We asked at which biaxial strain in the (010) plane the volume per atom of Al3GaO6 (Cm) reaches 10.001 Å³, to within 0.040 Å³, and answered this with PET-OMAD-S calculations in UPET 0.3.1. The setting can take only the values 0, +1.5, +3 and +4.5 %, and no other values were available for the calculations.

The first run, at 0 %, gives 9.761 Å³. At this point the value is too low. It is known that stretching a crystal usually gives it more volume. Following this, we chose +1.5 %, which gives 9.991 Å³. This value is close enough to the target of 10.001 Å³, and no further runs are needed.